For Zr2Hf3N5 (Immm), the aim is a density of 11.63 g/cm³, within 0.03 g/cm³, by adjusting the biaxial strain in the (100) plane. Each run is calculated with PET-OMAD-S in UPET. Calculations are available only at -2, -1, 0, +1 and +2 %.

The first run, at 0 %, gives 11.35 g/cm³. The result is too low, and because stretching a crystal usually lowers its density, the search moves to -2 %, where the value is 11.64 g/cm³. The search thus ends after two runs, the target of 11.63 g/cm³ being met within the tolerance. By interpolation between the runs, the setting for exactly 11.63 g/cm³ is about -1.93 %.